The aim is to determine the strain along [001] under uniaxial stress for which ScInN2 (P4/mmm) attains a minimum direct gap of 1.744 eV, within a tolerance of 0.005 eV. The calculations are carried out in VASP with G0W0@PBE. Relaxation of the crystal structures had been carried out beforehand with LDA. Calculations are available only at the following settings: -1, -0.5, 0, +0.5 and +1 %.

The search begins at 0 %, where the result is 1.771 eV. This is above the target. Since a single run does not show which direction to take, a second run is made at -0.5 %. It gives 1.798 eV. A linear estimate based on the last two results places the target near +0.50 %. The closest setting that can be used is +0.5 %, and it yields 1.745 eV. The result is within the tolerance, so no further run is needed. In total, three runs were made.